# Finding the thickness of a film with (010) faces that gives ZnCd3Te2Se2 (Cm) a chosen band gap

At which thickness of a film with (010) faces does the band gap of ZnCd3Te2Se2 (Cm) reach 1.842 eV? We allow a tolerance of 0.020 eV and find the answer with rSCAN calculations in GPAW. Before these calculations, the crystal structures had been relaxed with PBE. We cannot choose any setting we like here. The only ones we can run are 4.4, 6.6, 8.9 and 11.1 Å.

Our first calculation is at 4.4 Å, and the result is 2.321 eV.

A value that is too high at an extreme setting narrows the search a good deal: only the settings on one side are left. Following this, we move on to 6.6 Å. The calculation gives 1.830 eV.

That result lies within the tolerance, and we can stop here. The search took two runs.